Choice of the share of Ga replaced by Al for a prescribed density of Ga8Te2Se3S3 (P3m1)

We determine the share of Ga replaced by Al at which the density of Ga8Te2Se3S3 (P3m1) reaches 3.38 g/cm³ within 0.07 g/cm³, using PBE+D3(BJ) calculations in the unnamed code. Calculations are available only at the following settings: 0, 37.5, 62.5, 75 and 100 %.

At 0 %, the initial calculation yields 4.82 g/cm³. With the first result, obtained at the end of the range, exceeding the target, the remaining candidates all lie on one side. 37.5 % follows and yields 4.29 g/cm³. The change was in the right direction but insufficient. Continuing to 62.5 % gives 3.93 g/cm³. The target is not yet reached, though the direction is correct. At 75 % the result is 3.74 g/cm³. A straight line through the last two runs reaches the target at about 99 %. The nearest available setting, 100 %, gives 3.38 g/cm³. The target of 3.38 g/cm³ is thus reached within tolerance after five runs.

The table below lists every run in the sequence in which it was carried out.

| share replaced (%) | density (g/cm³) |
|---|---|
| 0 | 4.82 |
| 37.5 | 4.29 |
| 62.5 | 3.93 |
| 75 | 3.74 |
| 100 | 3.38 |